In this example, the share of Au replaced by Cu is sought at which the formation energy of Au5Sn (R32) reaches 0.007 eV/atom, within 0.002 eV/atom. The question is answered by calculations with r2SCAN in VASP 6.6.1. Runs are restricted to a fixed set of settings, namely 0, 40, 60, 80 and 100 %.

First, the calculation is run at 0 %, giving −0.015 eV/atom. The search was started at an extreme setting, and the result came out too low. Only one direction is left open. With 60 %, the next run yields 0.008 eV/atom. The result is close enough to the target, 0.007 eV/atom, and no further runs are needed. In total, two runs were made. For exactly 0.007 eV/atom, a setting of about 57.4 % would be needed, if the runs are interpolated.